**Screening films with (111) faces by surface energy**

The question was which of 11 films with (111) faces has a surface energy of 3.86 J/m², to within 0.05 J/m². I calculated the surface energy for one candidate at a time with r2SCAN in VASP 6.6.1.

Earlier calculations already give us the mean nearest-neighbour distance for every candidate, listed here:

| candidate | crystal structure | film | mean nearest-neighbour distance (Å) |
|---|---|---|---|
| CdF2(111) | fluorite | 15.6 Å | 2.341 |
| CaCl2(111) | fluorite | 3.8 Å | 2.943 |
| Cu3Au(111) | Cu3Au type | 4.3 Å | 2.568 |
| Cs2SnI6(111) | Fm-3m | 13.3 Å | 3.149 |
| Rb2SnBr6(111) | Fm-3m | 18.4 Å | 2.865 |
| AgAu3(111) | Cu3Au type | 9.4 Å | 2.894 |
| Cs2TeI6(111) | Fm-3m | 20.1 Å | 3.217 |
| Cr(111) | bcc | 6.5 Å | 2.297 |
| Sr(111) | bcc | 10.8 Å | 4.035 |
| Mg2Ge(111) | antifluorite | 14.7 Å | 2.725 |
| LuGa3(111) | Cu3Au type | 12.0 Å | 2.875 |

Among films with (111) faces, a larger mean nearest-neighbour distance usually goes with a lower surface energy, at least in earlier results. That steered which candidates I picked.

The first candidate was Sr(111), with a surface energy of 0.45 J/m². Too low, so I moved to a crystal with a smaller mean nearest-neighbour distance, namely Cu3Au(111) (2.568 Å), which gave 1.27 J/m². The value falls short, which calls for a smaller mean nearest-neighbour distance. Cr(111), with 2.297 Å, gave 3.84 J/m². This crystal fits the target, so no further candidates needed checking.